Which of the crystals that contain sulfur has the wanted volume per atom?

Our aim was to find a candidate among 9 crystals that contain sulfur with a volume per atom within 0.300 Å³ of 20.410 Å³. The calculations were done one crystal at a time in SIESTA with optB88-vdW.

For every candidate the mean atomic mass is already known, and we list it here.

```json
[
  {"candidate": "ZrSeS", "structure": "C2/m", "mean atomic mass (u)": 67.4},
  {"candidate": "TaCrS4", "structure": "P-6m2", "mean atomic mass (u)": 60.2},
  {"candidate": "GeBiSbS4", "structure": "Cm", "mean atomic mass (u)": 75.9},
  {"candidate": "Zn2Cd3HgS6", "structure": "P3m1", "mean atomic mass (u)": 71.7},
  {"candidate": "Tl2SnAs2S6", "structure": "P-3", "mean atomic mass (u)": 79.1},
  {"candidate": "Pb4TeSeS2", "structure": "P2/m", "mean atomic mass (u)": 137.4},
  {"candidate": "GaS", "structure": "P-6m2", "mean atomic mass (u)": 50.9},
  {"candidate": "ZrS", "structure": "P4/nmm", "mean atomic mass (u)": 61.6},
  {"candidate": "NaCoCuS2", "structure": "P3m1", "mean atomic mass (u)": 41.9}
]
```

To pick candidates, we used a trend from earlier results for crystals that contain sulfur. There, a higher mean atomic mass mostly comes with a larger volume per atom.

1. We started with ZrSeS, which gives 24.489 Å³.
2. This is too high, so next we tried a crystal with a lower mean atomic mass: NaCoCuS2, whose mean atomic mass is 41.9 u. It gives 17.024 Å³.
3. A linear estimate based on the last two results gives a mean atomic mass of about 53.5 u. Of the remaining crystals, GaS is closest at 50.9 u, and its result is 22.279 Å³.

In the end the search came up empty. To hit 20.410 Å³, we would need a crystal whose mean atomic mass is between 41.9 u and 50.9 u, going by the trend in our results and the rule we followed. There is no untried candidate in that range, so we stopped after three runs. The closest value we saw was 22.279 Å³, for GaS.